Among 9 crystals of space group F-43m, we search for one whose Debye temperature equals 536.6 K to within 20.0 K. Each candidate is calculated in turn with MACE-MPA-0 in MACE.

The known mean atomic mass of each candidate is shown below.

```
candidate    mean atomic mass (u)
YTaMo4                      108.9
SnSiO4                       35.1
ZnAl5O8                      23.4
MgTi4CoO8                    28.8
Ta4InTe4Se4                 128.1
ZnIn4CdS8                    63.8
BaSrTiNbO6                   46.2
Mn2FeGe                      59.6
MgZnAl4O8                    23.3
```

Among crystals of space group F-43m, a higher mean atomic mass has mostly gone together with a lower Debye temperature in earlier results, and the search makes use of this.

For MgZnAl4O8, the first candidate, the calculated Debye temperature is 775.5 K. Since the value is too high, we move to a crystal with a higher mean atomic mass, namely ZnIn4CdS8 at 63.8 u. Its result is 268.8 K. Fitting a straight line to the last two results places the target at a mean atomic mass of about 42.4 u. Among those left, BaSrTiNbO6 with 46.2 u comes closest, and the calculation returns 549.8 K. The search thus ends with this crystal, which matches the target of 536.6 K within the tolerance. In total it took three runs.